For In4AsP3 (P-43m), the share of P replaced by N is varied until the density is 5.979 g/cm³ within 0.080 g/cm³. All runs use PET-MAD-S 1.6 in UPET. The settings open to calculation are 0, 33.3, 66.7 and 100 %, and no others.

At 33.3 % the result is 5.418 g/cm³. This is too low, and one run does not show which way to go. A second run at 0 % gives 4.934 g/cm³. By a straight line through the last two runs, the target lies near 72 %. At 66.7 %, the nearest available setting, the result is 5.938 g/cm³. That is close enough to the target, so the search stops here.